Which biaxial strain in the (0001) plane brings the volume per atom of Al2O3 (R-3) to 9.261 Å³, within 0.020 Å³? PET-OMat-S+D3(BJ) calculations in UPET 0.3.1 give the answer. Calculations can be done at -0.8, 0, +0.8 and +1.6 % and at no other settings.

Starting at 0 % gives 9.025 Å³. Stretching a crystal usually gives it more volume. With the current value too low, the next setting is +1.6 %, which yields 9.250 Å³. The target, 9.261 Å³, is reached within tolerance, so the search ends here after two runs.